**Which of the crystals of space group I4/m reaches the target band gap**

Among 14 crystals of space group I4/m, we look for a band gap of 3.02 eV, within 0.10 eV, and run HSE06@PBE in GPAW on one candidate at a time. The crystal structures stem from an earlier PBE relaxation.

The known mean atomic mass of all candidates appears in the table below.

```
candidate	mean atomic mass (u)
Sr2MgMoO6	39
Sr2TaSbO6	57
Sr2ZrHfO6	54
Sr2HfSnO6	57
ZrHfPb2O6	78
Sr2YSbO6	48
Ca4ZnO5	31
MgMoPb2O6	63
Mg4ZnO5	24
Li6NCl3	16
Cs2ZnSnBr6	93
Li6Br3N	30
Sr2BiAsO6	56
Sr2PtTeO6	59
```

Earlier work on crystals of space group I4/m shows the band gap mostly falling as the mean atomic mass rises, so candidates with a higher mean atomic mass are expected to have a smaller band gap.

The first candidate is Sr2PtTeO6, and its band gap comes out as 0.42 eV.

Too low. The next candidate, Mg4ZnO5, has a lower mean atomic mass (24 u) and yields 4.98 eV.

From a linear estimate, the target lies at a mean atomic mass of about 39 u. Among the candidates left, Sr2MgMoO6 is closest with 39 u, giving 3.98 eV.

A linear estimate from the last two results suggests a mean atomic mass of about 53 u. Among those left, Sr2ZrHfO6 is nearest, at 54 u. Its result is 5.64 eV.

Against expectation from the mean atomic mass, the value for Sr2ZrHfO6 lies further from the target. We carry on with the search. Since the value lies above the target, we choose a higher mean atomic mass and calculate Sr2TaSbO6 (57 u), which gives 2.98 eV.

The search therefore ends with this crystal after five runs.